The volume per atom of SnSb2Te2Se2 (R-3m) is to be brought to 27.09 Å³, within 0.03 Å³, by choosing the biaxial strain in the (0001) plane. Each run is an LDA calculation in CP2K. The runs are restricted to -1.6, -0.8, 0, +0.8 and +1.6 %, and no other settings are available.

We start at 0 % and obtain 27.37 Å³.
The value so far is too high. Since stretching a crystal usually gives it more volume, the next setting to try is -1.6 %, which gives 27.11 Å³.
This is within the tolerance of the target, so the search ends here.